There are 8 crystals of space group I4mm to choose from, and the target is a formation energy of −3.10 eV/atom, within 0.10 eV/atom. Each candidate gets its own PBE calculation in Quantum ESPRESSO. The table below lists the mean nearest-neighbour distance of each candidate, taken from earlier calculations.

| candidate | mean nearest-neighbour distance (Å) |
|---|---|
| BaSrZr2O6 | 2.22 |
| Ir5Sn7 | 2.67 |
| Ti2NiCu3W2 | 2.58 |
| CaYGaO4 | 2.04 |
| ZrHfPb2O6 | 2.15 |
| Sr2CaTi2O7 | 2.09 |
| Zr2Ta3C2N3 | 2.22 |
| WSiGe | 2.65 |

Among crystals of space group I4mm, a larger mean nearest-neighbour distance has mostly gone together with a higher formation energy in earlier results, and that pattern guides the search. The search starts with WSiGe, which gives −0.10 eV/atom. Too high, then. Next is Sr2CaTi2O7, whose mean nearest-neighbour distance of 2.09 Å is smaller, and it yields −3.10 eV/atom. That matches the target of −3.10 eV/atom, so this crystal is the one sought.